The aim is a crystal with an effective hole mass of 0.54 mₑ, within 0.05 mₑ, chosen from 11 crystals that contain hafnium. Candidates are calculated one by one with PBEsol in VASP 6.6.1.

Earlier calculations give me the band gap for each candidate, as follows.

| candidate | band gap (eV) |
|---|---|
| HfGeSn2O8 (P2/m) | 1.49 |
| SrHfSnPbO6 (P4/mmm) | 2.09 |
| Y2ZrHfO7 (Cm) | 4.36 |
| HfTiSiGeO8 (Imm2) | 1.40 |
| Mg4HfTiSe8 (P222_1) | 0.61 |
| HfZnCu2Se4 (I-4) | 1.02 |
| HfS2 (Pca2_1) | 0.99 |
| Hf2N2O (Cm) | 1.81 |
| HfAl2SnO6 (R3) | 2.69 |
| Hf3TiS8 (I-42m) | 0.62 |
| Hf2NiPtGe2 (R3m) | 0.76 |

I rely on a pattern seen earlier for crystals that contain hafnium: those with a larger band gap mostly show a larger effective hole mass.

1. The first candidate is HfAl2SnO6. It gives 1.25 mₑ.
2. Since the value lies above the target, I choose a crystal with a smaller band gap. This is HfTiSiGeO8 (1.40 eV), which gives 1.69 mₑ.
3. With HfTiSiGeO8 the value went the wrong way, contrary to the rule of thumb. Clearly the band gap does not decide everything, and the search continues. Since the value lies above the target, I choose a crystal with a smaller band gap. This is Hf3TiS8 (0.62 eV), which gives 0.48 mₑ.
4. The value falls short, so I look for a larger band gap and pick Hf2NiPtGe2, at 0.76 eV. Its result is 0.56 mₑ.

The result lies within the tolerance of the target, which makes this the crystal I wanted.